# Reaching a target lattice parameter a in NbSbCl8 (C2/m) by varying the pressure

The question: at which pressure does the lattice parameter a of NbSbCl8 (C2/m) reach 10.802 Å, within 0.030 Å? Calculations with PBE+D3(BJ) in VASP answer it. Runs are available only at 0, 0.5, 1 and 2 GPa.

The starting point is 0 GPa. There the value is 11.155 Å.

So far the value is too high. We know that pressure usually shortens the lattice parameters. The search therefore moves to 0.5 GPa. The result is 10.944 Å.

The last two runs define a straight line. That line hits the target at roughly 0.84 GPa. The run at 1 GPa, the nearest setting, gives 10.791 Å.

This meets the target within the tolerance. The search took three runs.